Here 11 crystals of space group P3m1 are searched for a lattice thermal conductivity at 300 K of 28.37 W/(m K), within 2.00 W/(m K), with one candidate at a time calculated by r2SCAN in VASP 6.6.1. Earlier calculations provide the transverse speed of sound for every candidate, as collected in the following table.

| candidate | transverse speed of sound (km/s) |
|---|---|
| HgCdTe2 | 1.423 |
| In2AsP | 2.463 |
| Si5Ge | 4.850 |
| AlGa2SbAs2 | 2.904 |
| AlIn2As3 | 2.571 |
| Mg2SeS | 2.657 |
| GaB2SbAs2 | 3.692 |
| Si5Sn | 4.217 |
| AlIn2Sb3 | 2.214 |
| GaAlN2 | 5.062 |
| Al2GaSbAs2 | 3.008 |

The choice is guided by earlier results for crystals of space group P3m1: in these, a higher transverse speed of sound mostly comes with a higher lattice thermal conductivity at 300 K.

To begin with, Si5Ge is calculated and yields 73.86 W/(m K).

That is too high, so a crystal with a lower transverse speed of sound comes next: GaB2SbAs2, whose transverse speed of sound is 3.692 km/s. It gives 50.06 W/(m K).

On a straight line through the two latest results, the target lies near a transverse speed of sound of 2.637 km/s. Among the remaining candidates, Mg2SeS (2.657 km/s) is closest and yields 19.64 W/(m K).

A straight line through the last two results puts the target at a transverse speed of sound of about 2.954 km/s. Of those left, AlGa2SbAs2 comes nearest (2.904 km/s), and it gives 26.26 W/(m K).

Linear estimation from the last two results suggests a transverse speed of sound of about 2.983 km/s. Nearest among those left is Al2GaSbAs2, with 3.008 km/s, which gives 29.38 W/(m K).

The crystal thus meets the target within the tolerance, and the search ended.